### Finding the share of Ba replaced by Sr that gives Ba2ScNbO6 (P4/mmm) a chosen volume per atom

We look for the share of Ba replaced by Sr that brings the volume per atom of Ba2ScNbO6 (P4/mmm) to 13.778 Å³, within 0.040 Å³, using PBE calculations in Quantum ESPRESSO 7.5. Runs are possible only at the following settings: 0, 25, 50, 75 and 100 %.

The first run, at 0 %, gives 14.351 Å³. The value from the first run, taken at an end of the range, is too high. This leaves the settings on one side only, and 25 % comes next, giving 14.171 Å³. Drawing a straight line through the last two results puts the target near 80 %. The run at 75 %, the nearest setting, gives 13.787 Å³. The result is close enough to 13.778 Å³, and the search is complete after three runs.